What share of P replaced by As gives MoP2 (C2/m) a lattice parameter b of 3.2024 Å, within 0.0080 Å? PBEsol calculations in GPAW 26.7.0 provide the answer. The choice is limited to 0, 25, 50, 75 and 100 %, since runs are possible only there.

The first result, at 0 %, is 3.1273 Å. Too low at the end of the range: the first run leaves only one side to search. Running 25 % next gives 3.1640 Å. The last two runs, joined by a straight line, point to about 51 %. At 50 %, the nearest available setting, the value is 3.2045 Å. This is within the tolerance, so the search ends after three runs.